### Screening of crystals of space group P3m1 that contain sulfur for a set formation energy

This search looks among 12 crystals of space group P3m1 that contain sulfur for a formation energy of −0.45 eV/atom, within 0.02 eV/atom, calculating one candidate at a time with rev-vdW-DF2 in Quantum ESPRESSO 7.5.

For every candidate, the mean atomic mass is known in advance:

| candidate | mean atomic mass (u) |
|---|---|
| Sc2Ge2Se2S3 | 54.4 |
| Ti2Re2Se7S | 87.8 |
| NbMoSe2S2 | 68.5 |
| In4TeSe2S | 97.1 |
| Nb2SeS3 | 60.2 |
| Al2Ge2Se2S3 | 50.4 |
| WMoTeSeS2 | 91.7 |
| Hf2PtSn2S10 | 74.0 |
| TaW3SeS7 | 86.3 |
| Ga3In5S8 | 65.0 |
| Mo4Te2SeS5 | 73.2 |
| Ti2TeS3 | 53.3 |

The choice is guided by earlier results for crystals of space group P3m1 that contain sulfur: those with a higher mean atomic mass mostly have a higher formation energy.

For the first candidate, TaW3SeS7, the result is −0.97 eV/atom.

In4TeSe2S follows, as its mean atomic mass of 97.1 u is higher and the last result was too low. The result is −0.45 eV/atom.

Here the result falls within the tolerance, identifying this crystal as the one looked for.